The aim is to find the biaxial strain in the (11-20) plane that brings the band gap of GaN (wurtzite) to 1.89 eV within 0.02 eV, using RPBE calculations performed in PySCF 2.15.1. Before these calculations, all structures were relaxed with PBEsol. The available runs are restricted to the settings 0, +0.8, +1.6 and +2.4 %.

At 0 %, the first run yields 2.01 eV. Because the initial run was made at the extreme setting and its value was too high, the search could continue in one direction only. At +0.8 % the value is 1.88 eV. The value is within the tolerance of the target, so the search stops here, after two runs in total. Interpolation between the runs places exactly 1.89 eV at about +0.738 %.